Looking through crystals of space group P3m1 for a set value of band gap

Which of these 11 crystals of space group P3m1 comes to a band gap of 3.1 eV within 0.1 eV? Candidates are taken one at a time, with LAK calculations in VASP. The geometries used here come from an earlier relaxation with PBE.

Below, for each candidate, is its mean atomic mass, which is known beforehand.

```
candidate   mean atomic mass (u)
LiYTeSe                    75.60
HfTa2SiC2                  98.75
SiGe                       50.36
Co3Ir2Ru                  110.38
Be2CdHgSe4                 80.86
In4SbN3                    77.88
Ba2Ti3PbO9                 51.30
Mg6Se5S                    47.73
Ga3Sb2As                   87.94
CdGeBiN                   102.01
GaAl3N4                    25.84
```

Among crystals of space group P3m1, a higher mean atomic mass has mostly gone with a smaller band gap in earlier results. The search uses this as a guide.

Starting with LiYTeSe: 1.5 eV. That is too low, so a crystal with a lower mean atomic mass is next: Mg6Se5S, whose mean atomic mass is 47.73 u. It gives 3.7 eV. Linear estimate from the last two results: a mean atomic mass of about 55.33 u. The closest remaining candidate is Ba2Ti3PbO9, at 51.30 u, which gives 3.1 eV. That is the one. Three runs in all.